Which biaxial strain in the (001) plane gives TaNb2AsO10 (Pm) the band gap we want?

Calculations with GLLB-SC, run in GPAW 26.7.0, are used here to find the biaxial strain in the (001) plane that brings the band gap of TaNb2AsO10 (Pm) to 3.63 eV within 0.01 eV. Structural relaxation was done beforehand, with r2SCAN. Here the choice is restricted: a run can be set up at -2.25, -1.5, -0.75 and 0 %, but nowhere else.

At 0 %, the starting point, the result is 3.50 eV. A shortfall at the very edge of the range tells us where not to look. The search therefore continues on the one remaining side with −1.5 %, which returns 3.63 eV. This lands close enough to the target of 3.63 eV, and the search stops there.